Using MACE-MPA-0 as run in MACE, calculations are performed for Mn2AsP (Pmn2_1) at several values of the biaxial strain in the (001) plane until its mean nearest-neighbour distance lies within 0.0020 Å of 2.3314 Å. It should be kept in mind that the runs are restricted to the settings -3, -1.5, 0, +1.5 and +3 %.

The initial run is made at 0 % and gives 2.3067 Å. So far the value is too low. Since stretching a crystal usually moves its atoms apart, the next setting should lie on the side that corrects this, and +1.5 % was chosen. It gave 2.3187 Å. The last two runs define a straight line that crosses the target at about +3.1 %. Of the available settings, +3 % is closest, and it yields 2.3310 Å. The value now agrees with the target of 2.3314 Å within the tolerance, and the search is complete after three runs.